# A formation energy to order: choosing from crystals that contain germanium

Which of 12 crystals that contain germanium has a formation energy of 0.2519 eV/atom, within 0.0600 eV/atom? I calculated the formation energy with PBEsol in GPAW 26.7.0, one candidate at a time. Here is the volume per atom of each candidate, as found in earlier calculations.

```
candidate    structure  volume per atom (Å³)
Ge3C               R3m                 17.17
GePb          wurtzite                 31.26
Ge3SnTe4            Cm                 27.23
LiGaGe          P6_3mc                 17.20
ZrGeO4            Cmmm                 11.11
LaCd2Ge2         P-3m1                 24.06
Si2Ge9Sn            Cm                 23.25
Co2Pd2Si5Ge       P4mm                 13.02
SiGePb2O8         Pmmm                 11.49
Li2CdGe          P-6m2                 18.32
Ge3PbTe4         Pm-3m                 27.78
Mo3Si5Ge            Cm                 13.56
```

Earlier results for crystals that contain germanium show that those with a larger volume per atom mostly have a higher formation energy, and I used this to guide my choice.

I began with SiGePb2O8 and got −1.3145 eV/atom. The value is too low, so the next candidate has a larger volume per atom: LaCd2Ge2, at 24.06 Å³, giving −0.3776 eV/atom. Falling short of the target, I turned to a crystal with a larger volume per atom, Ge3PbTe4 at 27.78 Å³. It gives −0.1035 eV/atom. Since the value is too low, I chose GePb, with a volume per atom of 31.26 Å³, which is larger. The result is 0.2899 eV/atom. With this, the search is over: this crystal is the one I was after.